Setting the effective hole mass of Zn2GeSnN4 (Pc) by share of Zn replaced by Mg

Task: find the share of Zn replaced by Mg at which the effective hole mass of Zn2GeSnN4 (Pc) reaches 0.510 mₑ, within 0.002 mₑ. Calculations use PBE in VASP 6.6.1. Results can be obtained only for 25, 50, 75 and 100 %.

We begin at 100 % and get 0.515 mₑ.

The first run used a setting at the end of the range. Its result was too high. Only settings on one side remain. The next run uses 50 %. It gives 0.438 mₑ.

The target lies between the results at 50 % and 100 %. Next is 75 %, between them. It gives 0.510 mₑ.

That meets the target of 0.510 mₑ within the tolerance. No further runs are needed.